The search looks among 13 crystals of space group P3m1 that contain nitrogen for one with a shear modulus of 75.1 GPa, to within 6.0 GPa. Candidates are calculated one after the other with PET-OMat-S in UPET.

Earlier calculations give the formation energy of each candidate, as listed below.

```
candidate   formation energy (eV/atom)
CdGePN                          0.0854
Al3P2N                         -0.6074
CrFeCN                          0.0289
Ga8P3N5                        -0.2621
TaW2CN2                        -0.4825
ZrTiNbN3                       -1.4931
ZrTiVN3                        -1.4854
ScAl2InN4                      -1.0385
In3P2N                         -0.0018
ZrTiTaN3                       -1.5050
Ti4WCN4                        -1.0643
ZrHf3Nb2N6                     -1.5267
VCrMo4N6                       -0.5998
```

For crystals of space group P3m1 that contain nitrogen, earlier results suggest that the shear modulus is mostly lower where the formation energy is higher. The choice of candidates follows this trend.

First, Al3P2N is calculated. Its shear modulus is 45.1 GPa.

To bring the value up, a crystal with a lower formation energy is chosen: Ti4WCN4, at -1.0643 eV/atom. It gives 150.3 GPa.

Too high, so ScAl2InN4 is tried next, with a higher formation energy of -1.0385 eV/atom. Its result is 74.5 GPa.

This is the crystal the search was looking for, found after three runs.